# Which of the crystals that contain carbon has the wanted minimum direct gap

The task is to find, among 14 crystals that contain carbon, a crystal with a minimum direct gap of 0.95 eV, give or take 0.10 eV. We compute the candidates one by one with r2SCAN in GPAW 26.7.0.

We already have the mean nearest-neighbour distance of every candidate from earlier calculations. The table shows them.

```
candidate,structure,mean nearest-neighbour distance (Å)
ZrC,P6_3mc,2.22
Ge4SnC,P2_1,2.19
CdCS3,R-3c,1.91
Mg2C,antifluorite,2.35
SrCaC2O6,Pmc2_1,1.52
Al2TeC,R3m,2.14
SiC,P-6m2,1.77
Zr2HfSiC4,P3m1,2.06
Be2C,antifluorite,1.88
MgB2C2,Pnnm,1.72
GeC,zinc blende,1.98
NaZnCO3F,P-6m2,1.62
BaC2,I4/mmm,1.84
ScAl3C3,P6_3/mmc,2.06
```

Among crystals that contain carbon, mean nearest-neighbour distance and minimum direct gap mostly move in opposite directions: a larger mean nearest-neighbour distance tends to mean a smaller minimum direct gap. This guides our choice. The first candidate is Ge4SnC. Its minimum direct gap comes out as 0.71 eV. Too low. Next is Al2TeC, whose mean nearest-neighbour distance is smaller, at 2.14 Å. The result is 0.94 eV. This crystal fits, and the search is done after two runs.